The question is which of 12 crystals that contain silicon reaches a density of 6.312 g/cm³, within 0.200 g/cm³. I compute the candidates one by one with PBE in VASP.

Each candidate's mean atomic mass is known beforehand and appears below.

```
candidate            mean atomic mass (u)
NaLi2Si (I4/mmm)                     16.2
Si7SnC8 (P3m1)                       25.7
SiGe (Pmm2)                          50.4
Co2Ni2RuSi10 (R-3m)                  41.1
Zr2V2SiGe (P4mm)                     64.2
TiNiPdPtSi4 (Pm)                     65.0
Mn2SiGe (P2_1)                       52.6
Ti2Ni2PtSi (P2_1/m)                  72.7
HfNiSi2Ge2 (F222)                    73.1
Si2GeSnO8 (C2)                       31.3
Zr2Si2GeSnN8 (Pm)                    38.7
Ti2Co2SiGe (Pmn2_1)                  52.4
```

In earlier results for crystals that contain silicon, the density mostly rises with the mean atomic mass, so a higher mean atomic mass points to a higher density. I picked candidates on that basis.

Starting with Co2Ni2RuSi10, I obtain a density of 5.088 g/cm³. Since the value is below the target, I choose Ti2Co2SiGe, whose mean atomic mass is higher at 52.4 u. Its result is 6.466 g/cm³. So this crystal is the one I was looking for, found after two runs.